# Identification of a crystal with a specified density among crystals that contain gold

The aim is to identify which of 13 crystals that contain gold has a density of 10.1 g/cm³ within 0.4 g/cm³. Candidates are calculated one after another with PET-OMat-S in UPET.

Before the search, the mean atomic mass of each candidate is already available, as shown in the following table.

| candidate | mean atomic mass (u) |
|---|---|
| AgAu2Pt3 (C2) | 181.2 |
| In4Au (Ccce) | 131.2 |
| AgAu2PdPt2 (Amm2) | 166.4 |
| AuSb2 (Pa-3) | 146.8 |
| Al2Au2C3 (R3m) | 69.1 |
| ScAlAu (P6_3mc) | 89.6 |
| Al3Au (Cu3Au type) | 69.5 |
| Li4CuAuSb2 (R3m) | 66.5 |
| Sc4Au4Ge3Sn (P-43m) | 108.7 |
| Ca2AgAuP2 (P-6m2) | 74.5 |
| InAgAu2 (F222) | 154.2 |
| In2AgAuPd2 (P-6m2) | 124.6 |
| Au3Pd3Sn2 (Pmm2) | 143.4 |

Among crystals that contain gold, earlier results show that the density is mostly higher where the mean atomic mass is higher. The candidates are chosen with this in mind.

For AgAu2Pt3, the first candidate, the calculated density is 18.1 g/cm³. This result is above the target, so a crystal with a lower mean atomic mass is taken next: Sc4Au4Ge3Sn, whose mean atomic mass is 108.7 u. It gives 8.5 g/cm³. Drawing a straight line through the last two points, the target should sit near a mean atomic mass of 120.8 u. In2AgAuPd2 is nearest among those left, with 124.6 u, and comes out at 11.3 g/cm³. The search was ended at this stage. According to the guiding rule and the values computed so far, a mean atomic mass between 108.7 u and 124.6 u would be required. None of the untried candidates has a mean atomic mass in that range. The closest value, 11.3 g/cm³, was obtained for In2AgAuPd2.